The goal is to find, among 9 crystals of space group R-3m, a crystal with a maximum zone-centre phonon frequency without LO shift of 577 cm⁻¹. A deviation of 20 cm⁻¹ is accepted. The maximum zone-centre phonon frequency without LO shift of each candidate is computed separately with PBE in the unnamed plane-wave code.

For each candidate, the volume per atom is already available from earlier calculations. These values are collected in the following table.

```
candidate,volume per atom (Å³)
MgGa2As2,21.99
MgAl2As2,21.92
MgGa2P2,19.77
Cs2IBr,55.30
NaAlO2,9.75
AlInTe2,29.19
TiMoN2,9.84
MgIn2As2,25.76
Sn2SeS,26.33
```

Within crystals of space group R-3m, the volumes per atom and maximum zone-centre phonon frequencies without LO shift from earlier results mostly move in opposite directions. A larger volume per atom thus points to a lower maximum zone-centre phonon frequency without LO shift. This guides which candidate is tried next.

The calculation for AlInTe2 comes first. It yields 255 cm⁻¹.

The result falls short of the target. So we choose NaAlO2, whose volume per atom is smaller at 9.75 Å³. Its result is 652 cm⁻¹.

A straight line through the last two results puts the target at a volume per atom of about 13.42 Å³. Of the crystals left, TiMoN2 comes nearest with 9.84 Å³, and it gives 576 cm⁻¹.

This crystal fulfils the target of 577 cm⁻¹. The search is complete.